Strain along [001] under uniaxial stress and the mean nearest-neighbour distance of Ir3Ge7 (Im-3m)

Problem: determine the strain along [001] under uniaxial stress that gives Ir3Ge7 (Im-3m) a mean nearest-neighbour distance of 2.5431 Å ± 0.0005 Å. Method: r2SCAN, as run in VASP. Only the settings -1, -0.5, 0, +0.5 and +1 % can be computed.

The search starts at −1 %. The result there is 2.5338 Å. So far the value is too low. It is known that stretching a crystal usually moves its atoms apart. The search therefore moves to −0.5 %, with the result 2.5361 Å. A straight line through the last two runs reaches the target at about +1.02 %. The nearest available setting is +1 %, which gives 2.5433 Å. The result lies within the tolerance of the target value, and the search stops after three runs.